### A search through crystals of space group Cm for a given minimum direct gap

Among 8 crystals of space group Cm, the search looks for one whose minimum direct gap comes to 4.816 eV, give or take 0.100 eV, calculating candidates one by one with SCAN in VASP. The structures themselves were not optimized in this step but had already been relaxed with PBEsol.

Each candidate comes with a known mean atomic mass, collected in the table below.

\begin{tabular}{lr}
\hline
candidate & mean atomic mass (u) \\
\hline
Cd4HgSe5 & 104.5 \\
ScAlInN3 & 38.1 \\
LaY3O6 & 50.2 \\
YScInN3 & 48.5 \\
YAlO3 & 32.8 \\
Al3GaO6 & 24.7 \\
Cd4HgS5 & 81.1 \\
CdSiO3 & 37.7 \\
\hline
\end{tabular}

For crystals of space group Cm, previous calculations show that those with a higher mean atomic mass usually have a smaller minimum direct gap, and the search makes use of this trend.

For YAlO3, the first crystal tried, the result is 4.335 eV. Since the value is below the target, the search moves to a crystal with a lower mean atomic mass, namely Al3GaO6 (24.7 u), which gives 4.857 eV. That is within the tolerance, so this crystal is the one the search was looking for, found after two runs.